To find which of 14 crystals of space group R-3m that contain sulfur reaches a density of 4.8 g/cm³ within 0.1 g/cm³, the density is calculated for one candidate after another with PBE+D3(BJ) in CP2K. The mean atomic mass of each candidate is already known and is listed below.

```
candidate   mean atomic mass (u)
Ba2SO                         81
MgS2                          29
ZnPb3S4                      102
AgSbS2                        73
Cs2ZnSeSO6                    49
RbLaS2                        72
Bi2S3                        103
InAgS2                        72
Bi2Te2S                      141
Sb2S3                         68
AgAsS2                        62
Sr2SO                         56
NaBiS2                        74
AgBiS2                        95
```

Trend from earlier results, limited to crystals of space group R-3m that contain sulfur: higher mean atomic mass, mostly higher density. Candidates are picked accordingly. Run 1 is AgBiS2. Its density is 7.3 g/cm³. To bring the value down, Cs2ZnSeSO6 is taken next, with a lower mean atomic mass of 49 u. It gives 4.6 g/cm³. A linear estimate from the last two results gives a mean atomic mass of about 52 u. The closest remaining candidate is Sr2SO (56 u), which yields 4.3 g/cm³. Against expectation, Sr2SO moved the result away from the target. The mean atomic mass is a rough guide only. Since the value is below the target, a candidate with a higher mean atomic mass follows: Sb2S3, at 68 u. Result: 4.8 g/cm³. The target value 4.8 g/cm³ is met by this crystal, and the search stops.